# Setting the band gap of SiO2 (P3_121) by adjusting the biaxial strain in the (0001) plane

Using HSE06@PBE in GPAW, we look for the biaxial strain in the (0001) plane that brings the band gap of SiO2 (P3_121) to 7.809 eV, within 0.010 eV. The crystal structures were relaxed beforehand with PBEsol. The set of possible runs is fixed: -2.4, -1.2, 0, +1.2 and +2.4 %.

At 0 %, the first value obtained is 7.674 eV. This is below the target. With only one point, the direction is not yet clear, so we try +1.2 % next, which gives 7.606 eV. On a straight line through the two most recent points, the target would be met at about -2.4 %. The closest available setting, -2.4 %, gives 7.807 eV. This meets the target of 7.809 eV within the tolerance, so no further runs are needed.